The task is to find, among 10 crystals with the Heusler structure, a crystal with a maximum atomic spin moment of 1.0 μB, within 0.1 μB. Each candidate is calculated in turn with PBEsol in GPAW. Earlier work has given us the density of states near the Fermi level for all candidates, shown in the following table.

| candidate | DOS within 0.2 eV of the Fermi level (states/eV per atom) |
|---|---|
| MnAu2Sn | 0.31 |
| MnGa2Si | 0.82 |
| VFe2Sn | 1.07 |
| MnNi2Ge | 0.67 |
| V2MnSi | 1.35 |
| MnRh2Sn | 0.52 |
| MnAlCo2 | 0.53 |
| FeCoPd2 | 1.57 |
| MnGaPt2 | 0.51 |
| Co2ReSi | 1.70 |

For crystals with the Heusler structure, earlier results suggest a simple guide: a higher density of states near the Fermi level usually comes with a smaller maximum atomic spin moment.

The first candidate is MnNi2Ge, with a maximum atomic spin moment of 3.2 μB. Since the result is above the target, we pick a crystal with a higher density of states near the Fermi level, namely FeCoPd2 (1.57 states/eV per atom). It gives 3.0 μB. That is too high, so the next candidate should have a higher density of states near the Fermi level: Co2ReSi, with 1.70 states/eV per atom. It gives 1.0 μB. This crystal is the one we were looking for, and the search stops here.